Which of 11 crystals of space group I4/mmm had a formation energy of -1.8696 eV/atom, to within 0.0700 eV/atom, was determined by calculating one candidate at a time with SevenNet-l3i5+D3(BJ) in SevenNet. The following table gives the mean nearest-neighbour distance of the candidates, as found in earlier calculations.

| candidate | mean nearest-neighbour distance (Å) |
|---|---|
| Zr4HfO10 | 2.2085 |
| Sc4AlN5 | 2.1229 |
| Ag5Cl4F | 2.5491 |
| Cs2SnI4Br2 | 3.0640 |
| Na2La2Zr3O10 | 2.1215 |
| Sr4P2O | 2.6789 |
| Sc2GaN3 | 2.1361 |
| Cs2NaLaBr2Cl4 | 2.9910 |
| Li2MgTa2O7 | 2.0231 |
| Cs2SnI4Cl2 | 2.9971 |
| Na2La2Si3O10 | 1.8904 |

The choice of candidates followed earlier results for crystals of space group I4/mmm, in which a larger mean nearest-neighbour distance mostly came with a higher formation energy.

The first candidate was Na2La2Zr3O10, with a formation energy of -3.0537 eV/atom. A result that low called for a larger mean nearest-neighbour distance. The next candidate, Sr4P2O, with a mean nearest-neighbour distance of 2.6789 Å, gave -1.6150 eV/atom. Following a straight line through the two latest results, the target lay at a mean nearest-neighbour distance of about 2.5803 Å. Ag5Cl4F, at 2.5491 Å, was the nearest of those left and gave -0.5434 eV/atom. With Ag5Cl4F, the result went the wrong way despite the rule of thumb, which showed that the mean nearest-neighbour distance alone did not settle the matter. The search was continued. Since the value was above the target, the search moved to a smaller mean nearest-neighbour distance with Sc4AlN5, at 2.1229 Å, which gave -1.9036 eV/atom. This was the crystal that had been looked for, and the search ended.